# Finding the pressure that sets the mean nearest-neighbour distance of Ti2Si3C5 (P3m1)

Target: a mean nearest-neighbour distance of 1.8925 Å ± 0.0010 Å for Ti2Si3C5 (P3m1). Setting varied: pressure. Method: r2SCAN in VASP. Runs are available only at 0, 2, 4 and 8 GPa.

A first calculation at 0 GPa yields 1.9165 Å.

The last result is too high. Given that pressure usually brings the atoms closer together, the search continues with 2 GPa. The result there is 1.9103 Å.

A straight line through the last two runs reaches the target at about 7.7 GPa. The nearest available setting, 8 GPa, gives 1.8932 Å.

This is within the tolerance, and the search ends.